The task is to locate the biaxial strain in the (0001) plane for which the mean nearest-neighbour distance of Li7Mg (P-6m2) equals 3.073 Å, with a tolerance of 0.001 Å. All runs use MEAM in LAMMPS 22 Jul 2025. Because the runs were restricted to 0, +0.8, +1.6 and +2.4 %, intermediate settings are not considered here.

A first calculation is made at 0 % and gives 3.064 Å. It is known that stretching a crystal usually moves its atoms apart. With the current value too low, the search therefore continues at +0.8 %, where the result is 3.073 Å. That value is acceptable, and the search is complete.